## A search among lead-doped crystals for a specified substitution energy

Among 11 lead-doped crystals, a crystal with a substitution energy of 6.7 eV, within 0.2 eV, is sought. The candidates are calculated individually with SevenNet-0 in SevenNet.

Earlier calculations provide the change in volume per atom for every candidate, as given in the following table.

```json
[
  {"candidate": "Nb3Ga", "crystal structure": "Pm-3n", "defect": "Pb-doped, cell of 32 atoms", "change in volume (%)": 1.327},
  {"candidate": "TaNbWP3", "crystal structure": "P3m1", "defect": "Pb-doped, cell of 24 atoms", "change in volume (%)": 3.418},
  {"candidate": "GaIn2Sb3", "crystal structure": "P3m1", "defect": "Pb-doped, cell of 24 atoms", "change in volume (%)": 1.440},
  {"candidate": "LaYO3", "crystal structure": "P3m1", "defect": "Pb-doped, cell of 30 atoms", "change in volume (%)": 1.691},
  {"candidate": "Mg", "crystal structure": "hcp", "defect": "Pb-doped, cell of 36 atoms", "change in volume (%)": 0.720},
  {"candidate": "GeSn", "crystal structure": "wurtzite", "defect": "Pb-doped, cell of 36 atoms", "change in volume (%)": 0.709},
  {"candidate": "Sr2HfRuO6", "crystal structure": "I4/m", "defect": "Pb-doped, cell of 30 atoms", "change in volume (%)": 0.163},
  {"candidate": "InAlSb2", "crystal structure": "R3m", "defect": "Pb-doped, −1% biaxial strain in the (0001) plane, cell of 28 atoms", "change in volume (%)": 1.204},
  {"candidate": "AlGaIn2As4", "crystal structure": "R3m", "defect": "Pb-doped, cell of 32 atoms", "change in volume (%)": 2.647},
  {"candidate": "ScB3O6", "crystal structure": "C2", "defect": "Pb-doped, cell of 40 atoms", "change in volume (%)": 4.582},
  {"candidate": "MgPt5P", "crystal structure": "P4/mmm", "defect": "Pb-doped, cell of 28 atoms", "change in volume (%)": 2.200}
]
```

The selection is guided by a trend seen in earlier results for lead-doped crystals: those with a larger change in volume per atom tend to have a higher substitution energy.

1. The search starts with Pb-doped GaIn2Sb3, and the result is 0.5 eV.
2. The value lies below the target. Moving to a larger change in volume per atom, the next choice is Pb-doped ScB3O6 (change in volume per atom: 4.582 %), with the result 6.6 eV.

This candidate satisfies the target within the tolerance, which completes the search after two runs.